Searching crystals that contain carbon for a target formation energy

The question here is which of 9 crystals that contain carbon has a formation energy of -0.2883 eV/atom, within 0.0500 eV/atom. We calculate the formation energy one candidate at a time, with PBEsol+D3(BJ) in GPAW. Each candidate's mean nearest-neighbour distance is known from previous calculations and is listed below.

\begin{tabular}{lrr}
\hline
candidate & structure & mean nearest-neighbour distance (Å) \\
\hline
GeC & NiAs type & 2.1717 \\
LiAlC & half-Heusler & 2.1059 \\
CO2 & Fd-3m & 1.3656 \\
Si3Sn2C & P321 & 2.0569 \\
Si6SnC5 & P31m & 1.8225 \\
GeC & zinc blende & 1.9731 \\
GeC & rock salt & 2.1534 \\
GeC & P6\_3mc & 1.9709 \\
SiC & NiAs type & 2.0190 \\
\hline
\end{tabular}

Among crystals that contain carbon, a larger mean nearest-neighbour distance has mostly gone with a higher formation energy in earlier results, and the search uses this to choose candidates.

1. We start with GeC (P6_3mc), which gives 0.3423 eV/atom.
2. We need to come down, so we try Si6SnC5, whose mean nearest-neighbour distance of 1.8225 Å is smaller. The calculation gives 0.2505 eV/atom.
3. The result is above the target. Next is CO2, whose mean nearest-neighbour distance is smaller at 1.3656 Å, and it comes out at -0.3966 eV/atom.

Summary of the search: the results so far, together with the rule that steered it, place the wanted mean nearest-neighbour distance between 1.3656 Å and 1.8225 Å. None of the candidates left untried falls within those bounds, so the search ends with no match. The closest value came from CO2, at -0.3966 eV/atom.